Effect of biaxial strain in the (001) plane on the strain normal to the plane of Ge (diamond)

At what biaxial strain in the (001) plane does the strain normal to the plane of Ge (diamond) come to -1.0 %, within 0.1 %? Calculations with PBE in CP2K 2026.2 answer this. Values exist only at -1.5, -0.75, +0.75 and +1.5 %, with no intermediate settings.

Run one, at -1.5 %, gives 1.1 %. It is known that a crystal that is stretched in a plane usually gets thinner across it. As the value obtained so far is too high, -0.75 % is chosen next and yields 0.6 %. A straight line through the last two runs reaches the target at about +1.65 %, and the nearest available setting, +1.5 %, gives -1.1 %. This meets the target within the tolerance and concludes the search.